At which biaxial strain in the (0001) plane does the strain normal to the plane of Ti3Co3SiGe2 (P-62m) reach 1.385 %, within 0.100 %? We answer this with MACE-MPA-0 calculations in MACE. Calculations exist for -1, -0.5, +0.5 and +1 % and for no other settings.

We start at -0.5 %. The result is 0.668 %. The current value is too low, and a crystal that is stretched in a plane usually gets thinner across it. We therefore try -1 % and get 1.339 %. The value is close enough. The search ends after two runs.